In this section, the biaxial strain in the (100) plane was sought at which the density of ScAlN2 (P4/mmm) reached 4.198 g/cm³ to within 0.020 g/cm³. The runs were made with revPBE in ABINIT. Calculations could be performed at -2.4, -1.2, 0, +1.2 and +2.4 %, and at these settings alone.

The first run, at 0 %, gave 4.049 g/cm³. So far the result had been too low. It is known that stretching a crystal usually lowers its density. The search therefore moved to −1.2 %, and this gave 4.128 g/cm³. A linear estimate from the last two runs placed the target near −2.3 %. The run was made at the nearest available setting, −2.4 %, and gave 4.207 g/cm³. Since the value was within the tolerance, the search concluded, having required three runs in all.